In this part we want to find the strain along [0001] under uniaxial stress at which the band gap of Cd3SeS2 (P3m1) reaches 0.55 eV, within 0.01 eV. To answer this we ran calculations with PBEsol in Quantum ESPRESSO. Our choice was restricted to the settings we could actually run, which were -1, 0, +1 and +2 %.

We started at 0 % and got 0.52 eV. This is lower than we want, and we need a second point to see which way to go. At +2 % we get 0.44 eV. The linear estimate from the last two runs is about -0.8 %. We used -1 %, the nearest available setting, which gives 0.55 eV. We stopped here, since this result is within the tolerance. In total the search took three runs.

All of the runs described so far are summarised in the table below, in the order in which they were made.

| strain (%) | band gap (eV) |
|---|---|
| 0 | 0.52 |
| 2 | 0.44 |
| -1 | 0.55 |